To find which of 10 films with (001) faces reaches an ionisation energy of 4.55 eV (within 0.10 eV), I ran PBE in VASP 6.6.1 on one candidate after another. From earlier calculations I already had the mean nearest-neighbour distance of each candidate:

| candidate | crystal structure | film | mean nearest-neighbour distance (Å) |
|---|---|---|---|
| Zr2Hf3O10(001) | – | 8 Å, Zr at the surface | 2.0183 |
| MgSiO3(001) | Pnma | 9.7 Å | 1.8249 |
| SnSe2(001) | Fd-3m | 11.1 Å | 2.6941 |
| PtBiTe(001) | P2_13 | 6.8 Å | 2.7103 |
| NaTaO3(001) | Pnma | 5.5 Å | 1.9778 |
| BaS(001) | rock salt | 16.1 Å | 3.1570 |
| KNaTe(001) | Pnma | 18.8 Å | 3.2313 |
| CrO2(001) | P4_2/mnm | 5.8 Å | 1.7642 |
| MgGeO3(001) | C2/m | 17.8 Å | 1.8730 |
| Hg(001) | – | 8 Å, Hg at the surface | 3.5337 |

I chose the next candidate using a trend from earlier results: for films with (001) faces, a larger mean nearest-neighbour distance mostly means a lower ionisation energy.

I started with KNaTe(001), which gives 3.56 eV. That is too low. The next candidate has a smaller mean nearest-neighbour distance. It is SnSe2(001), at 2.6941 Å, and it gives 5.65 eV. The straight line through the last two points hits the target around a mean nearest-neighbour distance of 2.9768 Å. BaS(001) is closest among the rest, with 3.1570 Å, and gives 4.24 eV. The value is too low, so PtBiTe(001) is tried next for its smaller mean nearest-neighbour distance of 2.7103 Å. It gives 4.51 eV. So this is the crystal I was looking for.